Let us ask at what strain along [010] under uniaxial stress the mean nearest-neighbour distance of Si5Ge (Pmma) equals 2.3560 Å, allowing a tolerance of 0.0007 Å. The answer comes from calculations with PET-MAD-S 1.6, made in UPET. Calculations are available only at the following settings: -2.4, -1.6, -0.8 and 0 %.

The search starts at 0 %, where the calculation gives 2.3605 Å. The value so far is too high. Since stretching a crystal usually moves its atoms apart, the next setting lies on the side that corrects this, and it is −0.8 %. It gives 2.3582 Å. A straight line through the last two points meets the target at about −1.57 %. The nearest available setting, −1.6 %, yields 2.3547 Å. The available settings do not allow the target of 2.3560 Å to be met within the tolerance. The two neighbouring settings −1.6 % and −0.8 % bracket it, and −1.6 % comes nearer, with 2.3547 Å. A straight line between their results meets the target at about −1.30 %.